## Selection of a crystal by minimum optical phonon frequency among crystals of space group Pm

Target: a minimum optical phonon frequency of 51.3 cm⁻¹, within 3.0 cm⁻¹. Candidates: 12 crystals of space group Pm. Method: PET-OMat-S in UPET, one candidate per run.

Values of bulk modulus for each candidate, from earlier calculations, are listed below.

```
candidate    bulk modulus (GPa)
CoPtSi2                   182.9
Si3Ge8C                    72.3
Co4Si3Ge                  175.4
Hf3PtSi4                  135.0
CoNi3B4                   267.2
Ni4PdPt3Si8               163.2
NiIr3Si2Ge2               173.3
Hf3Ti2CrN6                237.8
V2Co3PtSi2                170.1
Ir4SiGe3                  182.4
NiPd3Si3Ge                139.1
Zr2TiPtSi4                141.1
```

For crystals of space group Pm, earlier results indicate that a higher bulk modulus mostly goes with a higher minimum optical phonon frequency. The next candidate is chosen on this basis.

The first candidate is NiPd3Si3Ge. Its minimum optical phonon frequency comes out as 93.3 cm⁻¹.

Above target. Next is Si3Ge8C, with a lower bulk modulus (72.3 GPa). Result: 53.0 cm⁻¹.

With this result the target of 51.3 cm⁻¹ is met. This is the crystal sought.